We ask which of 8 crystals of four elements has a shear modulus of 93.22 GPa, within 1.00 GPa. We compute the shear modulus for one candidate at a time with PBEsol in GPAW.

The table gives the volume per atom of the candidates, taken from earlier calculations.

```
candidate    structure  volume per atom (Å³)
Li4Ga4SiGe3      P-43m                17.485
LiAlCd2Te4       I-42m                31.659
K4AgAuAs2         C2/m                28.742
CsSnI2Cl          Pmmm                40.634
LuTa2AlO8         Immm                11.564
InBAsP             R3m                19.149
AlCd2AgS4        I-42m                22.630
K2Ca2SbAs         P4mm                35.163
```

Previous results on crystals of four elements indicate that the shear modulus is mostly lower where the volume per atom is larger. The search relies on this trend. InBAsP is calculated first. The result is 45.71 GPa. The result undershoots. A smaller volume per atom should help, so we take LuTa2AlO8 (11.564 Å³). It returns 93.13 GPa. The target, 93.22 GPa, is thus met by this crystal. In total the search took two runs.